## Formation energy of crystals of space group F-43m: selection of a candidate

The aim is to find which of 17 crystals of space group F-43m has a formation energy of -2.9986 eV/atom, within 0.1000 eV/atom. The formation energy is calculated for one candidate at a time with PBEsol in Quantum ESPRESSO 7.5.

For each candidate, the mean nearest-neighbour distance is already known from earlier calculations and is shown in the table.

| candidate | mean nearest-neighbour distance (Å) |
|---|---|
| Zr4CuAuSe8 | 2.504 |
| CsRbInAgBr6 | 2.928 |
| SrSeO4 | 1.889 |
| ZnCoRuSi | 2.478 |
| CsRbW4S12 | 2.516 |
| CaLiAlCu | 2.848 |
| ZnCrFeCo | 2.496 |
| MgCr4CdSe8 | 2.524 |
| CsRbSnBr6 | 2.882 |
| NbV4Mo | 2.616 |
| TiSiO4 | 1.654 |
| CsKPdF6 | 2.183 |
| KSrTaNbO6 | 2.158 |
| MgZnO2 | 1.968 |
| RbNaTa4O12 | 2.112 |
| AlCoNiCu | 2.442 |
| CsLaTiNbO6 | 2.163 |

For crystals of space group F-43m, earlier results indicate that the formation energy is mostly higher when the mean nearest-neighbour distance is larger. This rule guided the next choice.

For the first candidate, AlCoNiCu, the result is -0.1646 eV/atom. The value is above the target, and TiSiO4, with a smaller mean nearest-neighbour distance of 1.654 Å, is tried next. It gives -2.9520 eV/atom. This is the crystal being searched for, and the search ends after two runs.